The question here is at which pressure the lattice parameter c of LaAl3Au (I4mm) comes to 10.654 Å, to within 0.008 Å. Calculations with LDA in Quantum ESPRESSO 7.5 are used to find it. We are restricted here to a fixed set of settings, namely 0, 1.5, 3 and 6 GPa.

A first run at 0 GPa gives a value of 10.739 Å. The result is too high. Physics helps with the next choice here: pressure usually shortens the lattice parameters. Following this, we move to 3 GPa, which gives 10.659 Å. This value is close enough to the target, so the search is finished.